Objective: find the pressure at which the density of Ti3WSi4 (Pm) reaches 6.57 g/cm³ within 0.02 g/cm³. Each run is a MACE-MPA-0 calculation in MACE. Runs are available only at the following settings: 0, 2.5, 5 and 7.5 GPa.

The initial calculation at 0 GPa yields 6.33 g/cm³. The current result is too low. It is known that pressure raises the density. Accordingly, 2.5 GPa is chosen next. Result: 6.42 g/cm³. The last two results, joined by a straight line, put the target near 6.7 GPa. The run is made at 7.5 GPa, the closest available setting, and gives 6.60 g/cm³. Since the results at 2.5 GPa and 7.5 GPa bracket the target, 5 GPa is chosen next. Result: 6.51 g/cm³. Between 5 GPa and 7.5 GPa, two neighbouring settings, the computed value passes through the target of 6.57 g/cm³. Neither run lies within the tolerance, however. The nearest value, 6.60 g/cm³, belongs to 7.5 GPa. A linear fit through both results reaches the target at about 6.7 GPa.